We want to find the biaxial strain in the (001) plane at which Hf3Ti2Nb2C7 (Imm2) has a volume per atom of 11.718 Å³, to within 0.020 Å³. The calculations use MACE-MPA-0 in MACE. Calculations can be done at -0.75, 0, +0.75 and +1.5 % and at no other settings.

We start at +1.5 % and get 11.855 Å³.

The current value is too high. From physics, stretching a crystal usually gives it more volume, so the search moves on to +0.75 %. The result is 11.728 Å³.

This lands close enough to 11.718 Å³, and we stop.